Goal: find which of 11 films with (110) faces has a density of states near the Fermi level of 0.468 states/eV per atom, within 0.040 states/eV per atom. The density of states near the Fermi level is calculated for one candidate at a time with PBE in CP2K 2026.2. Known mean nearest-neighbour distance of the candidates, taken from earlier calculations:

| candidate | crystal structure | film | mean nearest-neighbour distance (Å) |
|---|---|---|---|
| TiAlCoRh(110) | P4mm | 6.4 Å | 2.4974 |
| Pt(110) | fcc | 7.0 Å | 2.6884 |
| NiRuSi2(110) | – | 8 Å, Ru at the surface | 2.4389 |
| Ti2CN(110) | P4/mmm | 4.2 Å | 2.0742 |
| HfTiN2(110) | P4/mmm | 8.7 Å | 2.1020 |
| Al4Ni(110) | I4/m | 13.0 Å | 2.5154 |
| ZrN(110) | rock salt | 8.1 Å | 2.1978 |
| TiTaRu2(110) | P4/mmm | 4.4 Å | 2.5643 |
| NiPdSi2(110) | P2_1/m | 8.6 Å | 2.2902 |
| HfNbCN(110) | P4/mmm | 11.2 Å | 2.1905 |
| Ta(110) | bcc | 18.8 Å | 2.8267 |

Guide for the choice: in earlier results for films with (110) faces, mean nearest-neighbour distance and density of states near the Fermi level mostly rise together, a larger mean nearest-neighbour distance with a higher density of states near the Fermi level. The search begins with Ti2CN(110), whose density of states near the Fermi level is 0.391 states/eV per atom. To raise the result, the next crystal has a larger mean nearest-neighbour distance: HfTiN2(110), at 2.1020 Å. Its calculation gives 0.466 states/eV per atom. Close enough to 0.468 states/eV per atom, so this crystal is the one looked for.